Finding the biaxial strain in the (0001) plane that gives AlIn3O6 (R3) a target band gap

At which biaxial strain in the (0001) plane does the band gap of AlIn3O6 (R3) come to 2.08 eV, within 0.02 eV? We answer this with r2SCAN+rVV10 calculations in VASP 6.6.1. We take the crystal structures as relaxed with PBE and do not relax them again. Runs are available at -1.6, -0.8, 0, +0.8 and +1.6 % and at no other setting.

A first calculation at 0 % gives 2.17 eV. This is too high, and one run does not show which way to go, so we try +0.8 % next. It gives 2.08 eV. This falls inside the tolerance, and no further run is needed.